Our aim is to find the biaxial strain in the (0001) plane at which GaAlN2 (P3m1) has a minimum direct gap of 2.68 eV, within 0.02 eV. To this end we carry out a series of PBEsol calculations in Quantum ESPRESSO 7.5. We should keep in mind that runs are possible only at -3, -1.5, 0, +1.5 and +3 %.

The first run, at 0 %, gives 2.83 eV.

The value is above the target, but from one run alone we cannot tell in which direction to go. A second run at -3 % gives 2.90 eV.

The direction was wrong, so we move to the other side, to +1.5 %, and find 2.67 eV.

The result therefore lies close enough to the target of 2.68 eV, and we stop after three runs.

By interpolation between the runs, we can place the exact value of 2.68 eV at roughly +1.41 %.